The task is to find the thickness of a hydrogen-capped film with (001) faces at which the ionisation energy of SiGe2 (C2/c) reaches 4.49 eV, to within 0.01 eV. Calculations with PBEsol in GPAW 26.7.0 are used to answer it. Only the settings 6.5, 9.7, 12.9 and 16.2 Å are available for calculation.

Starting at 6.5 Å, the value obtained is 4.68 eV. Because the first setting was at the edge of the range and its value was too high, the remaining settings all lie in one direction. 12.9 Å follows and returns 4.49 eV. This meets the target of 4.49 eV within tolerance. The search is complete after two runs.